# A target formation energy among crystals that contain rhenium

The search looks among 16 crystals that contain rhenium for one with a formation energy of -0.42 eV/atom, within 0.04 eV/atom. Each candidate is calculated in turn with r2SCAN+D3(BJ) in VASP. The table lists the candidates with their volume per atom. The values come from earlier calculations.

```
candidate   structure  volume per atom (Å³)
Ti2ReWS8         Pmm2                18.263
ReMoTe2S2      Pmn2_1                21.527
ReMoTe4            Cm                25.720
Ti2TaReS8        P2/m                19.008
ReMoS4         P2_1/m                18.137
ReMoSe2S2        P3m1                18.951
ReWMoS6            Cm                17.853
NbReMo2S8        Pmm2                17.902
Re2W2SeS7          Pm                18.110
ReSnTe2S2      Pmn2_1                24.723
ReMo2Se3S3         Cm                19.313
Nb2ReWS8         Pmm2                18.389
Re2W2Se7S        P3m1                19.987
ReWTe2S2       Pmn2_1                21.606
ReSeS           P-6m2                19.262
TiReS4          P-3m1                18.517
```

Among crystals that contain rhenium, a larger volume per atom mostly goes with a higher formation energy, according to earlier results. The search made use of this.

1. The search starts with ReWMoS6. The result is -0.81 eV/atom.
2. The result is too low. The next crystal, Re2W2Se7S, has a larger volume per atom of 19.987 Å³. It yields -0.41 eV/atom.

This is the crystal that was looked for. No further crystals were checked.